I sought the thickness of a film with (10-10) faces at which the band gap of CdTe (wurtzite) reaches 1.680 eV within 0.030 eV, using HSE06@PBE calculations in GPAW. I took the crystal structures from earlier relaxations performed with PBE. Calculations can be carried out only at the following settings: 4, 8.1, 12.1 and 16.2 Å.

The first run, at 12.1 Å, gave 1.824 eV.

With the result above the target and no direction yet known, I tried 4 Å next, which gave 2.370 eV.

The last step moved the wrong way, so I next tried 16.2 Å, on the other side, which gave 1.696 eV.

The result agrees with the target within the tolerance, and the search was complete after three runs.